### Candidates among crystals of three elements with a prescribed longitudinal speed of sound

Sought: a crystal among 13 crystals of three elements whose longitudinal speed of sound is 5.022 km/s, within 0.200 km/s. The longitudinal speed of sound is obtained with SevenNet-0 in SevenNet, for one candidate at a time.

Values of the volume per atom from earlier calculations are given below for all candidates.

```
candidate	volume per atom (Å³)
YZrPt2 (Amm2)	20.912
ZrVN2 (P-6m2)	10.469
CuAg2Sn (Pm)	17.825
Zn3TeS2 (P3m1)	23.172
Sc6InN7 (R-3m)	11.663
ZnNiAg (P-62m)	14.477
Ca2SO (P4/mmm)	19.235
ZnGeAs2 (I-42d)	23.545
AlInO3 (R-3)	10.884
ZnPdO2 (Pmna)	12.678
ZrHfSi4 (P2/c)	16.352
Nb2CN (Imm2)	11.521
HfCu2Si2 (I4/mmm)	14.241
```

In the earlier results for crystals of three elements, the longitudinal speed of sound was mostly lower for crystals whose volume per atom is larger. This trend guided the order in which candidates were examined. The first candidate is CuAg2Sn, and its longitudinal speed of sound comes out as 3.293 km/s. With the result too low, ZnPdO2 is taken next, as its volume per atom of 12.678 Å³ is smaller. It gives 5.031 km/s. The target of 5.022 km/s is matched within the tolerance by this crystal, and the search was closed after two runs.